## Selection among crystals that contain hafnium by mean nearest-neighbour distance

Which of 13 crystals that contain hafnium has a mean nearest-neighbour distance of 2.704 Å, within 0.030 Å? Candidates were calculated one after another with PET-OMat-S in UPET. Each candidate's mean atomic mass, known in advance, appears in the table below.

| candidate | mean atomic mass (u) |
|---|---|
| Hf3Sn3N8 (R3) | 71.69 |
| HfSiO4 (P-6m2) | 45.10 |
| HfTiNbVN4 (P2/m) | 53.28 |
| HfNiPb (half-Heusler) | 148.13 |
| HfCrSb2 (P-3m1) | 118.50 |
| HfGeSn2N4 (Cm) | 68.07 |
| HfTa2Nb2N5 (R-3m) | 79.62 |
| ZrHfN2 (I4_1/amd) | 74.43 |
| Hf2N (rutile) | 123.66 |
| HfNbO4 (P2_1) | 55.90 |
| Hf2MoC3 (P6_3mc) | 81.49 |
| HfFe2 (P6_3/mmc) | 96.73 |
| Sr2HfMnO6 (P4/mmm) | 50.47 |

Earlier results for crystals that contain hafnium show that those with a higher mean atomic mass mostly have a larger mean nearest-neighbour distance, and this trend guided the choice of candidates.

For HfNbO4, the first candidate, the calculated mean nearest-neighbour distance is 2.082 Å. Being too low, the value calls for a higher mean atomic mass. For Hf2N, with 123.66 u, the result is 2.238 Å. The result falls short of the target. Moving to a higher mean atomic mass, we calculated HfNiPb (148.13 u) and obtained 2.686 Å. With this result within the tolerance, the crystal meets the target of 2.704 Å, and no further candidates were examined.